**The electron affinity of films that contain aluminium: locating a target value**

The question to be answered is which of 11 films that contain aluminium has an electron affinity of 1.61 eV, within 0.10 eV. The electron affinity is calculated for one candidate at a time with r2SCAN+D4 in the unnamed code. The band gap of each candidate is known from earlier calculations and is listed in the table below.

```
candidate        crystal structure    film  band gap (eV)
AlGaAsP(010)                    Cm   5.9 Å          0.680
Al2BN3(100)                 Cmc2_1  13.4 Å          3.337
AlN(11-20)                wurtzite   6.3 Å          3.393
Al2Ga2SiO8(001)               C2/m  14.9 Å          2.422
LaAlO3(11-20)                 R-3c   5.4 Å          4.157
AlP(10-10)                wurtzite  13.4 Å          2.080
GaAlP2(11-20)                 P3m1  11.7 Å          1.852
Sr3Al2O6(101)               I4/mmm  11.0 Å          2.840
Li3Al2GaO6(010)               C2/m   4.3 Å          3.074
GaAlAs2(11-20)                P3m1  16.0 Å          1.473
AlGaIn2P4(010)                  Cm  10.0 Å          1.378
```

The selection is guided by earlier results for films that contain aluminium, in which a larger band gap mostly accompanies a smaller electron affinity.

A first calculation is made for AlGaIn2P4(010), giving 4.21 eV.

As the result is too high, Al2BN3(100) is taken next, its band gap of 3.337 eV being larger. The calculation gives 1.67 eV.

This result is within the tolerance of the target, so the search among the crystals is complete.